## The density of crystals of space group I-4 that contain tellurium: looking for a match

Using PBEsol+D3 in SIESTA, we calculate the density of 9 crystals of space group I-4 that contain tellurium, one at a time, until we find one at 6.313 g/cm³ within 0.030 g/cm³. The table below lists the mean atomic mass of each candidate, which is already known.

```
candidate   mean atomic mass (u)
Al2HgTe4                     109
GaAg2BTe4                    101
Zn5Te4Se                      92
GeSnTe4                      117
In2HgTe4                     134
Cd5Te4Se                     115
Mg5Te4Se                      71
AlInHgTe4                    122
AlGaCu2Te4                    92
```

Earlier results show that, for crystals of space group I-4 that contain tellurium, the density is mostly higher where the mean atomic mass is higher. This is the rule we use to pick candidates.

Our first calculation is for AlGaCu2Te4, with a result of 5.690 g/cm³. We are too low, which points to a crystal with a higher mean atomic mass. With 101 u, GaAg2BTe4 fits, and it gives 6.329 g/cm³. This crystal matches the target of 6.313 g/cm³, so the search ends after two runs.